## Selecting from crystals that contain carbon by their band gaps

Which of 9 crystals that contain carbon has a band gap of 0.73 eV, within 0.05 eV? To answer this, G0W0@LDA calculations are run in ABINIT on one candidate after another. The crystal structures were not relaxed with the method used for the properties but, in a preceding step, with PBE. The known values of the mean atomic mass for the candidates are collected in the following table.

```json
[
  {"candidate": "SiC (zinc blende)", "mean atomic mass (u)": 20},
  {"candidate": "MgZrSeC (P3m1)", "mean atomic mass (u)": 52},
  {"candidate": "SnC (zinc blende)", "mean atomic mass (u)": 65},
  {"candidate": "SiC2 (P3m1)", "mean atomic mass (u)": 17},
  {"candidate": "Y3C2I (P-3m1)", "mean atomic mass (u)": 70},
  {"candidate": "Sc3C2I (P-3m1)", "mean atomic mass (u)": 48},
  {"candidate": "CaC2 (I4/mmm)", "mean atomic mass (u)": 21},
  {"candidate": "Ga2CS (P3m1)", "mean atomic mass (u)": 46},
  {"candidate": "LiGaC (P6_3/mmc)", "mean atomic mass (u)": 30}
]
```

For crystals that contain carbon, it is known from earlier results that the mean atomic mass and the band gap mostly move in opposite directions: those with a higher mean atomic mass tend to have a smaller band gap. This served as a guide in choosing. The first calculation is made for SnC and gives 1.24 eV. The value exceeds the target, and the search therefore moves to a higher mean atomic mass. For Y3C2I, with a mean atomic mass of 70 u, the result is 0.70 eV. This value meets the target within the tolerance, so this crystal is the one being looked for.